# Exercise: screening films with (110) faces that contain selenium by electron affinity

Which of 11 films with (110) faces that contain selenium has an electron affinity of 4.705 eV, within 0.100 eV? The electron affinity is calculated with PBE in Quantum ESPRESSO, one candidate at a time.

We start from known values. The band gap of each candidate has been calculated before, and the table shows the results.

```
candidate	crystal structure	film	band gap (eV)
GeSe2(110)	I-42d	15.0 Å	1.4
Cd2TeSe(110)	–	9 Å, Se at the surface	1.1
ZnBeSe2(110)	I-42d	3.9 Å	3.1
CaSeO3(110)	Pnma	10.3 Å	4.1
Sr2SeS(110)	P4/mmm	9.3 Å	2.5
AlCuSe2(110)	I-42d	6.0 Å	0.8
CaSe(110)	rock salt	10.5 Å	1.7
CdSe(110)	–	13 Å, Se at the surface	1.1
HgSe(110)	zinc blende	11.1 Å	0.3
Li3PSe2S2(110)	Fmm2	5.8 Å	2.3
GaCuSe2(110)	I-42d	4.0 Å	1.8
```

Among films with (110) faces that contain selenium, a larger band gap mostly goes with a smaller electron affinity, according to earlier results. This helps us choose the next candidate. We start with CdSe(110). The calculation gives 4.600 eV. Since the value is too low, we look for a smaller band gap. AlCuSe2(110), at 0.8 eV, gives 4.737 eV. This crystal meets the requirement, and we stop here after two runs.